## Searching among crystals of space group R-3m that contain sulfur for a chosen band gap

Here, 8 crystals of space group R-3m that contain sulfur are candidates for a band gap of 1.5 eV, with a tolerance of 0.1 eV. Their band gaps are calculated singly with PBE, run in FLEUR MaX-R8.1, until one fits. Relaxation of the crystal structures preceded these calculations and was carried out with r2SCAN. For each candidate, the mean atomic mass is available in advance, as shown here.

| candidate | mean atomic mass (u) |
|---|---|
| Pb4Se3S | 137.2 |
| Rb4TeS | 83.6 |
| MgCdS2 | 50.2 |
| In2TeS | 97.3 |
| TlBiS2 | 119.4 |
| InTlS2 | 95.8 |
| YTlS2 | 89.4 |
| KInS2 | 54.5 |

Earlier results for crystals of space group R-3m that contain sulfur show that those with a higher mean atomic mass mostly have a smaller band gap, and this guides the choice among the candidates. For InTlS2, the first crystal examined, the result is 0.7 eV. With the value below the target, KInS2 is chosen for its lower mean atomic mass of 54.5 u. Its result is 2.0 eV. The result exceeds the target, and the search turns to a higher mean atomic mass. The choice is Rb4TeS, at 83.6 u, which yields 1.8 eV. The last result lies above the target, which points to a crystal with a higher mean atomic mass. YTlS2, at 89.4 u, produces 1.5 eV. This crystal is therefore the one sought, and the search ends here.